One of 11 point defects in crystals that contain lead is to be identified whose maximum gap near the Fermi level comes to 2.20 eV, within 0.07 eV. The candidates are calculated in turn with PBEsol in the unnamed plane-wave code.

Values of the distance to the site's neighbours are available for every candidate from prior calculations. They are given in the table.

```
candidate   crystal structure                      defect  mean distance to neighbours (Å)
Pb8Te3Se5                P2/m  Al-doped, cell of 32 atoms                            2.794
PbTiO3                   P4mm  Cd-doped, cell of 40 atoms                            2.202
MgPbO3                    R3c  Ga-doped, cell of 40 atoms                            2.028
CuPb2TeO6                I4/m   P-doped, cell of 50 atoms                            2.308
Si5PbN8                  R-3m   O-doped, cell of 28 atoms                            2.153
TiSnPb2O6                P4mm  In-doped, cell of 40 atoms                            2.171
CaMo2PbO8                 I-4   V-doped, cell of 24 atoms                            1.730
SrHfTiPbO6               Pmm2  Ni-doped, cell of 40 atoms                            1.898
Pb3SeS2                 P-3m1                    8.33% Sb                            2.864
PbS                 rock salt  Ca-doped, cell of 54 atoms                            2.862
PbSe                rock salt                    12.5% Hf                            2.701
```

Among point defects in crystals that contain lead, a larger distance to the site's neighbours has mostly gone with a smaller maximum gap near the Fermi level in earlier results, and the choice is made accordingly.

Starting with P-doped CuPb2TeO6, one obtains 0.33 eV. This is too low, so a crystal with a smaller distance to the site's neighbours is taken next: V-doped CaMo2PbO8, with a distance to the site's neighbours of 1.730 Å. It gives 2.17 eV. Since this crystal matches the target of 2.20 eV, the search concludes with it.